For Mg3Cd3Sb4 (P-42m), the pressure is sought at which the mean nearest-neighbour distance comes to 2.7858 Å, with a tolerance of 0.0090 Å. The runs are PBE+D4 calculations performed in VASP. Only the settings 0, 1.5, 3 and 6 GPa are accessible to the calculations.

The first run, at 0 GPa, gives 2.8655 Å. The current value is too high. It is known that pressure usually brings the atoms closer together. The search therefore moves to 3 GPa, which yields 2.8045 Å. The change was in the right direction but insufficient, so the next run is made further on, at 6 GPa. It yields 2.7577 Å. Between 3 GPa and 6 GPa, two neighbouring settings, the result passes through the target value of 2.7858 Å, yet neither setting gives a result within the tolerance. 3 GPa is the closer of the two, with 2.8045 Å. By linear interpolation, the target would be reached at about 4.2 GPa.